This exercise finds the biaxial strain in the (001) plane giving TiWSn4 (Fdd2) a mean nearest-neighbour distance of 2.893 Å, within 0.002 Å. All runs are PBE calculations in CP2K 2026.2. The choice of settings is limited to 0, +1.5, +3 and +4.5 %.

The first run, at 0 %, gives 2.860 Å. So far the result is too low. We know that stretching a crystal usually moves its atoms apart. This points to +1.5 % as the next setting, which gives 2.882 Å. The direction was right, the step too short. Going further to +3 % gives 2.893 Å. The value is close enough to the target, so the search ends after three runs.